Finding a crystal with a chosen longitudinal speed of sound among crystals that contain silicon

Aim: a crystal among 10 crystals that contain silicon with a longitudinal speed of sound of 6.59 km/s, within 0.10 km/s. Method: PBEsol in the unnamed code, one candidate at a time.

Before starting, I collect the known mean nearest-neighbour distance of each candidate from earlier calculations in a table.

| candidate | mean nearest-neighbour distance (Å) |
|---|---|
| Pd2Ru3Si3Ge2 (Cmmm) | 2.5650 |
| Ta2V2Si4As3P (I4mm) | 2.5276 |
| Pd3PtSi4 (Pm) | 2.4251 |
| SiGeSn2O8 (I-4m2) | 1.7607 |
| SiGe3Sn2 (P3m1) | 2.5170 |
| Si6GeSn3C2 (P3) | 2.0537 |
| NiRuSi4 (P4/mmm) | 2.3536 |
| Si4PbC5 (I-4m2) | 1.9319 |
| MoSiGe (Fdd2) | 2.5792 |
| Si4C (C2/m) | 2.0251 |

I guide the choice by a trend seen in earlier results for crystals that contain silicon: those with a larger mean nearest-neighbour distance mostly have a lower longitudinal speed of sound. For the first candidate, SiGeSn2O8, the result is 7.24 km/s. Since the result exceeds the target, I choose Si4PbC5, with a larger mean nearest-neighbour distance of 1.9319 Å. It yields 8.38 km/s. The result for Si4PbC5 went against the expected direction, so the mean nearest-neighbour distance is not all that matters. I carry on with the search. Since the result exceeds the target, I choose NiRuSi4, with a larger mean nearest-neighbour distance of 2.3536 Å. It yields 6.58 km/s. The result is close enough to 6.59 km/s, so this crystal is my answer.